Among 12 crystals of space group P-3m1 that contain oxygen, a crystal with a density of states near the Fermi level of 0.48 states/eV per atom, within 0.03 states/eV per atom, is sought. Each density of states near the Fermi level comes from a PBE+D3(BJ) calculation in Quantum ESPRESSO, done one candidate after another. Each candidate's mean atomic mass is known beforehand and shown in the table below.

| candidate | mean atomic mass (u) |
|---|---|
| CdAu2GeO4 | 80 |
| CdCu2SiO4 | 41 |
| Al2SnPbO6 | 48 |
| Au2Hg2O5 | 97 |
| Zn2Au2O5 | 67 |
| Al2GePbO6 | 43 |
| Cd2Au2O5 | 78 |
| Ga2CdPbO6 | 56 |
| Cu2Au2O5 | 67 |
| Li2Ag4O3 | 55 |
| CaLi2SiO4 | 18 |
| CdAg2GeO4 | 58 |

The choice is guided by earlier results for crystals of space group P-3m1 that contain oxygen: those with a higher mean atomic mass mostly have a higher density of states near the Fermi level.

1. For the first candidate, Al2SnPbO6, the result is 0.11 states/eV per atom.
2. Too low. Next comes CdAu2GeO4, whose mean atomic mass is higher at 80 u, and it gives 0.54 states/eV per atom.
3. A straight line through the last two results puts the target at a mean atomic mass of about 76 u. Of those left, Cd2Au2O5 comes nearest (78 u), and it gives 0.56 states/eV per atom.
4. The result for Cd2Au2O5 moved away from the target, against the rule of thumb, so mean atomic mass is not all that counts. The search goes on. Zn2Au2O5 follows, as its mean atomic mass of 67 u is lower and the last result was too high. The result is 0.78 states/eV per atom.
5. With Zn2Au2O5, the result moved away from the target, against expectation from mean atomic mass. Other factors play a part, and the search goes on. Li2Ag4O3 follows, as its mean atomic mass of 55 u is lower and the last result was too high. The result is 0.48 states/eV per atom.

Here the result falls within the tolerance, identifying this crystal as the one looked for.